Calculations with CHGNet 0.3.0 in the chgnet package are carried out at several settings of strain along [1-100] under uniaxial stress in order to determine where the volume per atom of Si (P6_3/mmc) reaches 20.27 Å³, within 0.02 Å³. Runs can be carried out at -1.2, 0, +1.2 and +2.4 % only.

The search begins at +1.2 %, where the result is 20.48 Å³. The present value is too high. As stretching a crystal usually gives it more volume, the appropriate next setting is -1.2 %. The calculation at this setting gives 20.26 Å³. This value agrees with the target of 20.27 Å³ within the tolerance, so no further run is required. By interpolation between the runs, exactly 20.27 Å³ corresponds to a setting of approximately -1.09 %.